**Screening crystals of space group P4/nmm that contain selenium for a required formation energy**

We look among 11 crystals of space group P4/nmm that contain selenium for one with a formation energy of -0.484 eV/atom, to within 0.020 eV/atom. Each candidate is calculated separately with PBE+D3(BJ) in GPAW. Previous calculations provide the mean nearest-neighbour distance for every candidate:

```json
[
  {"candidate": "P2Se2O", "mean nearest-neighbour distance (Å)": 2.240},
  {"candidate": "Sb2Se2O", "mean nearest-neighbour distance (Å)": 2.509},
  {"candidate": "NiSe", "mean nearest-neighbour distance (Å)": 2.356},
  {"candidate": "Fe2TeSe", "mean nearest-neighbour distance (Å)": 2.435},
  {"candidate": "CuSe", "mean nearest-neighbour distance (Å)": 2.430},
  {"candidate": "LiSbSe2", "mean nearest-neighbour distance (Å)": 2.675},
  {"candidate": "SrSbSe2F", "mean nearest-neighbour distance (Å)": 2.596},
  {"candidate": "CoSe", "mean nearest-neighbour distance (Å)": 2.307},
  {"candidate": "As2Se2O", "mean nearest-neighbour distance (Å)": 2.351},
  {"candidate": "ZnSe", "mean nearest-neighbour distance (Å)": 2.515},
  {"candidate": "GaAuSe2", "mean nearest-neighbour distance (Å)": 2.648}
]
```

Earlier results for crystals of space group P4/nmm that contain selenium show that those with a larger mean nearest-neighbour distance mostly have a lower formation energy. We use this to guide the choice of the next candidate.

Starting with Fe2TeSe, we obtain -0.145 eV/atom.

Too high. We move to a crystal with a larger mean nearest-neighbour distance, namely ZnSe (2.515 Å), which gives -0.493 eV/atom.

That result is within the tolerance, so this crystal is the one sought.